Calculations with r2SCAN in VASP are used to find the pressure at which the melting point of Pt3Sn (Cu3Au type) comes to 1304 K, allowing a deviation of 20 K. Melting points come from a machine-learned potential, with a correction to r2SCAN. Calculations can be performed only at the following settings: 0, 2.5, 5 and 7.5 GPa.

Starting at 2.5 GPa, one obtains 1416 K.

This is too high. Since a single run does not show in which direction to proceed, a second run is made at 0 GPa. It gives 1294 K.

This value lies within the tolerance, so no further runs are needed.